## Locating the strain along [11-20] under uniaxial stress at which WMoS4 (R3m) attains a given volume per atom

The strain along [11-20] under uniaxial stress at which the volume per atom of WMoS4 (R3m) attains 17.463 Å³, within 0.010 Å³, was located by means of PBE+D3(BJ) calculations in VASP. Runs are available at 0, +1, +2 and +3 % and at no other settings.

The first calculation, at 0 %, gave 17.270 Å³.

It is known that stretching a crystal usually gives it more volume. With the current value too low, the search moved to +2 %, where the result was 17.462 Å³.

The result is within the tolerance, and no further runs were needed. In total the search took two runs.